### Finding a crystal with a chosen density of states near the Fermi level among crystals that contain antimony

Which of 11 crystals that contain antimony has a density of states near the Fermi level of 0.29 states/eV per atom, within 0.01 states/eV per atom? We calculate the density of states near the Fermi level for one candidate at a time. Each run uses r2SCAN in the unnamed plane-wave code. The crystal structures were relaxed beforehand with rVV10.

For all candidates, the mean atomic mass is known in advance. It is listed below.

```
candidate,mean atomic mass (u)
Mn2SbPSe6 (R3),73.64
GeSb2S4 (R-3m),63.48
CdPtSb3 (I4mm),134.55
InGe2SbTe5 (P3m1),113.32
AlBSb2 (C2/m),70.33
Ga3InSbN3 (P3m1),60.97
GaGe2SbTe5 (P3m1),108.30
AlBSbN (P3m1),43.39
AlGaSbN (P3m1),58.12
GaB3Sb2N2 (Pmm2),46.71
AlInSbN (Cm),69.39
```

Earlier data on crystals that contain antimony help here. In these, the density of states near the Fermi level is mostly higher where the mean atomic mass is higher. This tells us which candidate to try.

The first candidate is GaGe2SbTe5. Its density of states near the Fermi level comes out as 0.26 states/eV per atom. The last result is too low. We therefore try InGe2SbTe5, whose mean atomic mass of 113.32 u is higher. This gives 0.28 states/eV per atom. This is the crystal we were looking for. The search stops here.